For TiSi4C5 (R3m), the minimum direct gap depends on the biaxial strain in the (0001) plane. Runs with PBEsol in VASP find the biaxial strain in the (0001) plane that gives 1.50 eV, within 0.01 eV. The available settings are -2, -1, 0, +1 and +2 %. No other setting can be run.

First run at 0 %. Result: 1.42 eV. The value so far is too low. A second run follows at -1 %, to see which way to go. Result: 1.38 eV. A straight line through the last two runs reaches the target at about +2.0 %. The nearest available setting is +2 %. It gives 1.50 eV. This matches 1.50 eV within the tolerance. The search stops after three runs.